Task: among 10 crystals of four elements, identify one whose volume per atom is 14.04 Å³ to within 0.50 Å³. The volume per atom is obtained with r2SCAN calculations in VASP 6.6.1, one crystal at a time.

Known values of mean atomic mass for the candidates:

| candidate | structure | mean atomic mass (u) |
|---|---|---|
| SrCa2AsN | P4/mmm | 51.34 |
| In2Ag2TeSe3 | C2 | 101.24 |
| BeCu2SnSe4 | I-4 | 71.34 |
| CdGeAsP | I2_12_12_1 | 72.73 |
| Zr2HfVN4 | C2/m | 58.49 |
| Ca2TaBiO6 | Amm2 | 56.61 |
| Al2Co3Ni2Cu3 | Pm | 53.88 |
| Si8GeSnC6 | Pm | 30.51 |
| Hf2TiSiO8 | Cmm2 | 46.74 |
| Sc3Al2BN6 | P3m1 | 23.64 |

In earlier results for crystals of four elements, the mean atomic mass and volume per atom mostly rise together, a higher mean atomic mass going with a larger volume per atom. This shapes the choice.

1. Starting with Hf2TiSiO8, the calculated volume per atom is 10.69 Å³.
2. The result is too low, so a crystal with a higher mean atomic mass comes next: Zr2HfVN4, with a mean atomic mass of 58.49 u. It gives 11.35 Å³.
3. Too low. We therefore take BeCu2SnSe4, whose mean atomic mass is higher (71.34 u), and obtain 21.57 Å³.

Result: no crystal found. On the evidence so far and the rule behind the search, the mean atomic mass of the crystal sought is expected to lie between 58.49 u and 71.34 u. The remaining candidates all fall outside this range. For reference, the closest value was 11.35 Å³, obtained for Zr2HfVN4.